Let us find the thickness of a film with (110) faces at which AlAs (zinc blende) reaches a minimum direct gap of 2.306 eV, to within 0.030 eV. We try settings one at a time, calculating each with VASP 6.6.1 at the TPSS level. The available settings are limited to 4, 8, 12.1 and 16.1 Å.

As a starting point we take 16.1 Å, which gives 1.646 eV. We began at one end of the range and got a value below the target. The search can only continue in one direction now. Trying 12.1 Å gives 1.661 eV. Still short of the target after a step in the right direction. We try 8 Å, further on, and get 1.729 eV. That step helped but fell short. Going on to 4 Å gives 2.299 eV. That is close enough to the target of 2.306 eV, and we can stop.

The runs described above are summarised below, from first to last.

| thickness (Å) | minimum direct gap (eV) |
|---|---|
| 16.1 | 1.646 |
| 12.1 | 1.661 |
| 8 | 1.729 |
| 4 | 2.299 |